### Finding the right biaxial strain in the (10-10) plane for the maximum zone-centre phonon frequency without LO shift of BN (wurtzite)

The question was at which biaxial strain in the (10-10) plane the maximum zone-centre phonon frequency without LO shift of BN (wurtzite) reaches 1131.50 cm⁻¹, to within 2.00 cm⁻¹. I've tried to answer it with PET-OMat-S calculations in UPET 0.3.1. Bear in mind that the only settings available for runs are -2, -1, 0, +1 and +2 %.

At 0 %, the starting point, the result was 1111.09 cm⁻¹.

Too low, then, though from one point there's no telling which way to go. I therefore did a second run at -1 %, which came out at 1124.70 cm⁻¹.

That step went the right way but not far enough, so I went further, to -2 %, which gave 1131.02 cm⁻¹.

That falls within the tolerance, so no further runs were needed.